Searching among crystals that contain tellurium for a given density

Which of 9 crystals that contain tellurium has a density of 6.50 g/cm³, within 0.09 g/cm³? To find out, the density is calculated with PBE in VASP for one candidate at a time. The table below lists the mean atomic mass of each candidate, which is already known.

```
candidate           mean atomic mass (u)
ZnHgTeSe (R3m)                     118.1
Sn2TeS3 (Imm2)                      76.9
GeSn2Te2Se (P3m1)                  107.4
Zn6TeSO4 (Cm)                       51.3
LaCuTeO (P4/nmm)                    86.5
GaAuTe2 (R-3m)                     130.5
Te2Se (C2)                         111.4
Zn3CdTeSe2S (Pmm2)                  78.3
Mg4TeSe2S (P3m1)                    51.9
```

Among crystals that contain tellurium, a higher mean atomic mass has mostly gone together with a higher density in earlier results, and the search makes use of this.

Calculated first, GeSn2Te2Se has a density of 5.97 g/cm³. This is too low, so a crystal with a higher mean atomic mass comes next: Te2Se, with 111.4 u. It gives 5.78 g/cm³. Contrary to the rule of thumb, Te2Se lies further from the target than the previous candidate. The mean atomic mass alone does not decide the outcome, and the search goes on. Being too low, the value points to a higher mean atomic mass. Accordingly, GaAuTe2 (130.5 u) is calculated next, giving 8.68 g/cm³. Fitting a straight line to the last two results gives about 116.1 u as the mean atomic mass for the target. With 118.1 u, ZnHgTeSe is the nearest candidate left, and it comes out at 6.53 g/cm³. Since this falls within the tolerance, the search is complete and this crystal is the answer.